Finding the biaxial strain in the (0001) plane that sets the in-plane stress of TaNbC2 (R-3m)

Worked exercise: using PBE in the unnamed code, determine the biaxial strain in the (0001) plane for which the in-plane stress of TaNbC2 (R-3m) equals −10.430 GPa to within 2.000 GPa. Runs are available at -3, -1.5, +1.5 and +3 % only, so the answer must be sought among these settings.

We begin at +1.5 % and obtain 8.593 GPa. It is known that more stretching needs more tensile stress. With the present result too high, that points us towards −1.5 %, and the calculation there gives −9.609 GPa. This lies within the tolerance, so we are finished after two runs.